Adjusting biaxial strain in the (100) plane in MgZn7O8 (Cm) until the density matches the target

Question for this entry: at which biaxial strain in the (100) plane does the density of MgZn7O8 (Cm) come to 5.29 g/cm³ (within 0.01 g/cm³)? I answer it with r2SCAN runs in VASP. The settings open to me are -1.6, -0.8, 0, +0.8 and +1.6 %, and nothing else.

Run 1 at 0 %: 5.33 g/cm³. So far the result is too high. I know that stretching a crystal usually lowers its density, so the next setting to try was +1.6 %. It gave 5.26 g/cm³.

By a straight line through the last two results, the target lies at about +0.91 %. I ran the nearest setting, +0.8 %, and got 5.30 g/cm³. That matches 5.29 g/cm³ within tolerance. Done.